At which thickness of a hydrogen-capped film with (111) faces does the band gap of Si (diamond) reach 1.236 eV, within 0.010 eV? Calculations with SCAN in GPAW are used to find out. Runs can be done only at 9.4, 12.6, 15.7 and 18.8 Å, and at no other settings.

At 18.8 Å, the first result is 1.077 eV. Run one used an extreme setting, and its value was too low. That leaves settings on one side only, and 12.6 Å comes next, giving 1.237 eV. That falls within tolerance, which finishes the search in two runs.